A worked example: strain along [010] under uniaxial stress and the minimum direct gap of TiAl2O5 (Cmc2_1)

Our question: at what strain along [010] under uniaxial stress does the minimum direct gap of TiAl2O5 (Cmc2_1) reach 3.37 eV, within 0.01 eV? We answer it with PBEsol calculations in VASP 6.6.1. The answer must come from the settings we can actually run. Those are 0, +1, +2 and +3 %, and only those.

We begin with a run at +2 %. It returns 3.26 eV. We are too low, and one point says nothing about the slope. Next we run at +1 %, and get 3.32 eV.

From a straight line through the last two results, we expect the target near +0.2 %. The nearest setting on offer is 0 %. There we get 3.37 eV. The result lies within the tolerance. The search is over after three runs.